### Biaxial strain in the (0001) plane as a handle on the volume per atom of MgZn5O6 (P3m1)

I looked for the biaxial strain in the (0001) plane that brings the volume per atom of MgZn5O6 (P3m1) to 12.16 Å³, within 0.02 Å³, using CHGNet 0.3.0+D3(BJ) in the chgnet package. The calculations can only be done at -2, -1, 0, +1 and +2 %. Any answer has to come from that set.

The first run, at +2 %, gives 12.23 Å³. The current value is too high, and stretching a crystal usually gives it more volume. That makes +1 % the sensible next step. It gave 12.17 Å³. Good enough, as it's inside the tolerance, and the search ends there.